Our target is a lattice parameter a of 5.40 Å for La4Zr3O12 (R-3), within 0.03 Å, and the setting to vary is the share of Zr replaced by Si. Each run is an r2SCAN calculation in VASP 6.6.1. The calculations can only be run at a fixed set of settings, however: 0, 33.3, 66.7 and 100 %.

Starting at 0 %, we obtain 5.84 Å.

The search began at an extreme setting, and the result came out too high. That leaves settings on one side only. Trying 33.3 % next gives 5.66 Å.

A straight line through the last two runs reaches the target at about 81 %. The nearest available setting is 66.7 %, which gives 5.42 Å.

This falls within the tolerance of the target, and the search ends after three runs.